## Solution: tuning the band gap of MgZn5O6 (P31m) through the biaxial strain in the (10-10) plane

Here I determine the biaxial strain in the (10-10) plane at which MgZn5O6 (P31m) reaches a band gap of 1.143 eV, within 0.001 eV, by calculation with PBE in GPAW. Only the following settings can be computed: -1, 0, +1 and +2 %.

The first run, at 0 %, gives 1.140 eV. This is too low, and one run does not tell me which way to go, so I try +1 %. It gives 1.080 eV. The direction was wrong, so my next run is at -1 %, on the opposite side, giving 1.142 eV. That is close enough to the target of 1.143 eV, and I stop.